### Target maximum zone-centre phonon frequency without LO shift among crystals that contain gallium

Candidates are taken from 14 crystals that contain gallium and calculated one by one with MACE at the MACE-MPA-0 level, until one has a maximum zone-centre phonon frequency without LO shift within 30.0 cm⁻¹ of 439.1 cm⁻¹. The mean nearest-neighbour distance of each candidate is known from earlier calculations:

```json
[
  {"candidate": "GaNiPdAs", "structure": "Pmn2_1", "mean nearest-neighbour distance (Å)": 2.4278},
  {"candidate": "Al2Ga2SnO8", "structure": "C2/m", "mean nearest-neighbour distance (Å)": 1.8587},
  {"candidate": "TaNbGa2Fe4", "structure": "R-3m", "mean nearest-neighbour distance (Å)": 2.5772},
  {"candidate": "GaB3SbAs3", "structure": "Pmm2", "mean nearest-neighbour distance (Å)": 2.1863},
  {"candidate": "Al5GaP3N3", "structure": "Cm", "mean nearest-neighbour distance (Å)": 2.0699},
  {"candidate": "AgGaS2", "structure": "I-42d", "mean nearest-neighbour distance (Å)": 2.3818},
  {"candidate": "Al3Ga2As4P", "structure": "Imm2", "mean nearest-neighbour distance (Å)": 2.4514},
  {"candidate": "Y2GaInO6", "structure": "P-3m1", "mean nearest-neighbour distance (Å)": 2.1971},
  {"candidate": "RbGaSeO", "structure": "Pmm2", "mean nearest-neighbour distance (Å)": 2.2729},
  {"candidate": "YAl3Ga2N6", "structure": "Cm", "mean nearest-neighbour distance (Å)": 1.9357},
  {"candidate": "GaAuTeSe", "structure": "P4/mmm", "mean nearest-neighbour distance (Å)": 2.8468},
  {"candidate": "GaInO3", "structure": "P6_3/mmc", "mean nearest-neighbour distance (Å)": 2.0163},
  {"candidate": "Ga3CuP2Se2", "structure": "P-4m2", "mean nearest-neighbour distance (Å)": 2.3968},
  {"candidate": "Nb6GaPb", "structure": "Pm-3", "mean nearest-neighbour distance (Å)": 2.6671}
]
```

In earlier results for crystals that contain gallium, mean nearest-neighbour distance and maximum zone-centre phonon frequency without LO shift mostly move in opposite directions: a larger mean nearest-neighbour distance means a lower maximum zone-centre phonon frequency without LO shift. This informs which candidate is tried. The first candidate is Ga3CuP2Se2. Its maximum zone-centre phonon frequency without LO shift is 338.5 cm⁻¹. Since the value is below the target, RbGaSeO is chosen for its smaller mean nearest-neighbour distance (2.2729 Å). Result: 428.9 cm⁻¹. The crystal sought has been found, after two runs.